# A screen of crystals of space group P4/mmm for a chosen volume per atom

The target is a volume per atom of 19.7 Å³, within 0.8 Å³, and the candidates are 13 crystals of space group P4/mmm. Calculations with PBEsol in GPAW 26.7.0 are run for one candidate after another.

The candidates are listed below together with their mean atomic mass, which does not need to be calculated.

| candidate | mean atomic mass (u) |
|---|---|
| Al5Pt | 55.00 |
| CsZn4Bi2As | 110.91 |
| Mg4In2SbAs | 65.44 |
| Fe3Co2Pt | 80.08 |
| LuYTl6 | 186.27 |
| HfNbNi2 | 97.20 |
| Te | 127.60 |
| LiTiCo6C2 | 43.24 |
| Cs2LiGaI6 | 110.39 |
| LuY2AlN | 78.75 |
| CoNiSn4 | 98.74 |
| Pb2BiAsO6 | 79.43 |
| MnZnTe2 | 93.88 |

Among crystals of space group P4/mmm, a higher mean atomic mass has mostly gone with a larger volume per atom in earlier results. This trend guides the choice of candidates.

The search begins with LuYTl6, which gives 25.1 Å³. The result is above the target. The search therefore moves to a crystal with a lower mean atomic mass, Te (127.60 u), which gives 31.0 Å³. With Te, the result moved away from the target instead of toward it. The mean atomic mass is a useful guide but not a complete one, and the search continues. Since the value is too high, a candidate with a lower mean atomic mass is chosen next. This is LuY2AlN, whose mean atomic mass is 78.75 u, and its result is 20.4 Å³. That meets the target of 19.7 Å³ within the tolerance, and the search stops after three runs.